Among 11 crystals that contain niobium, a crystal is sought whose maximum zone-centre phonon frequency without LO shift is 212.30 cm⁻¹ ± 30.00 cm⁻¹. Candidates are calculated one by one with r2SCAN in the unnamed plane-wave code.

Values of mean atomic mass, already known for all candidates, are as follows.

| candidate | structure | mean atomic mass (u) |
|---|---|---|
| Nb2Mo3 | R-3m | 94.7 |
| Nb5V4W | P4/mmm | 85.2 |
| NbAlMoC | P-6m2 | 57.0 |
| NbAl2Ni | Heusler | 51.4 |
| TaNb | Cmmm | 136.9 |
| LuNbO4 | C2/m | 55.3 |
| Ta2NbC3 | P-3m1 | 81.8 |
| Nb4Se3S | P-6m2 | 80.1 |
| Ba2Nb2O7 | C2/m | 52.0 |
| NbH2 | fluorite | 31.6 |
| Nb2MoO8 | Cmm2 | 37.3 |

Among crystals that contain niobium, a higher mean atomic mass has in earlier results mostly gone with a lower maximum zone-centre phonon frequency without LO shift. The choice of candidates follows this rule.

1. Calculation begins with Ba2Nb2O7, which gives 890.25 cm⁻¹.
2. Too high. Next: Nb2Mo3, with a higher mean atomic mass (94.7 u). Result: 245.41 cm⁻¹.
3. The value is above the target, which calls for a higher mean atomic mass. TaNb, at 136.9 u, gives 168.18 cm⁻¹.

No untried candidate has a mean atomic mass in the interval from 94.7 u to 136.9 u, which is where the results and the search rule put the wanted crystal. The search therefore stops here, after three runs. Of the crystals computed, Nb2Mo3 came closest, with 245.41 cm⁻¹.